Tuning the volume per atom of BaSrFeBiSe6 (F-43m) through the pressure

To find the pressure at which BaSrFeBiSe6 (F-43m) attains a volume per atom of 28.29 Å³, within 0.05 Å³, we performed a series of PBE calculations with VASP. Since runs are possible only at 0, 0.5, 1 and 1.5 GPa, the answer is restricted to these values.

An initial calculation at 0 GPa yields 28.64 Å³. It is known that pressure lowers the volume per atom. As the current result was too high, this pointed to 1 GPa as the next setting, and the run there gave 27.99 Å³.

The straight line defined by the last two results crosses the target at approximately 0.54 GPa, so the next run was made at 0.5 GPa, the nearest available setting. It yields 28.31 Å³. This is close enough to the target of 28.29 Å³ to fall within the tolerance, which ended the search.